Among 11 crystals that contain tungsten, a crystal with a density of states near the Fermi level of 1.08 states/eV per atom within 0.03 states/eV per atom is sought. The candidates are calculated one after another with PBEsol in GPAW.

The table below lists the known mean atomic mass of each candidate.

| candidate | structure | mean atomic mass (u) |
|---|---|---|
| AlIr2W | Heusler | 148.82 |
| FeCu2WSb2 | P4mm | 101.72 |
| CuPtW2 | Pmm2 | 156.58 |
| WSnS4 | Cmmm | 71.80 |
| K2AgWI6 | Fm-3m | 113.13 |
| Ru6WMo | P-6m2 | 110.78 |
| NiWSi4 | F222 | 59.15 |
| Ba2CuWO6 | I4/mmm | 61.80 |
| NbWSi4 | Cmmm | 64.85 |
| VWSi2Ge2 | Amm2 | 72.70 |
| TaAgW3 | Cm | 168.07 |

Earlier results indicate that, within crystals that contain tungsten, the density of states near the Fermi level mostly rises with the mean atomic mass: those with a higher mean atomic mass have a higher density of states near the Fermi level. The search was directed on this basis.

1. The first crystal examined is NbWSi4, and its density of states near the Fermi level is 0.26 states/eV per atom.
2. The result lies below the target. Accordingly, AlIr2W, whose mean atomic mass of 148.82 u is higher, is calculated next and gives 1.36 states/eV per atom.
3. To lower the result, a crystal with a lower mean atomic mass is selected: K2AgWI6 (113.13 u). Its calculation yields 1.07 states/eV per atom.

This crystal meets the target within the tolerance and is thus the one being looked for.